To find the shear strain between [1-100] and [11-20] at which Al2InAsP2 (P3m1) has a minimum direct gap of 0.911 eV (within 0.007 eV), I did a series of PBE runs with Quantum ESPRESSO 7.5. I should mention that I'm limited to 0, +1.12, +2.25 and +3.38 %, and runs at any other setting aren't possible.

A first calculation at +3.38 % came out at 0.771 eV. The first run used a setting at one end of the range, and its result was too low. That leaves only the settings on one side, so I tried +1.12 % next, which gave 0.870 eV.

A straight line through the last two runs reaches the target at about +0.2 %. The nearest available setting is 0 %, which gave 0.914 eV. That falls within the tolerance, so no further runs were needed.